The aim is to find the pressure at which the density of MoTe4Br (P-1) comes to 6.582 g/cm³, within 0.040 g/cm³. Calculations with r2SCAN+D3(BJ) in VASP are used for this. The runs are restricted to the settings 0, 1, 2 and 4 GPa. Intermediate values cannot be computed.

At 1 GPa, the first calculation yields 6.499 g/cm³. It is known that pressure raises the density. With the current value too low, this points to 2 GPa as the next setting, which gives 6.702 g/cm³. No setting meets the tolerance. The target of 6.582 g/cm³ lies between the results for 1 GPa and 2 GPa, which are neighbouring settings, but neither result is close enough. The closer of the two is 1 GPa, with 6.499 g/cm³. A straight line between the two results reaches the target at about 1.4 GPa.